Which of 8 crystals of space group R3m that contain nitrogen has a mean nearest-neighbour distance of 2.2875 Å, within 0.0200 Å? To find out, I calculated the mean nearest-neighbour distance for one candidate at a time. I used rev-vdW-DF2 in CP2K.

For all candidates, the mean atomic mass is already available. The following table lists it.

```
candidate  mean atomic mass (u)
Si2GeN4                   26.40
Al3InSb3N                 71.88
RuSnN2                    61.95
TiVCN                     31.21
AgCSN                     41.49
InBN2                     38.41
ScInN2                    46.95
InAlN2                    42.45
```

Earlier results for crystals of space group R3m that contain nitrogen show a trend. Those with a higher mean atomic mass mostly have a larger mean nearest-neighbour distance. We use this to guide the choice.

First, InAlN2 is calculated. The result is 1.9611 Å. This result is too low. So the next candidate should have a higher mean atomic mass. I chose Al3InSb3N, with a mean atomic mass of 71.88 u. It gives 2.2947 Å. This crystal meets the target. No further candidates need to be checked.